# The pressure required for a target bulk modulus of TiO2 (I4_1/amd)

Calculations with PBEsol in VASP 6.6.1 are used to find the pressure that brings the bulk modulus of TiO2 (I4_1/amd) to 205.5 GPa, within 1.0 GPa. Calculations are available only at the following settings: 0, 2.5, 5 and 7.5 GPa.

The first run, at 0 GPa, gives 190.4 GPa. Because the first setting lay at the limit of the range and the value came out too low, only one side is left to search. The run at 5 GPa gives 204.9 GPa. The value falls inside the tolerance around the target, 205.5 GPa, and the search ends.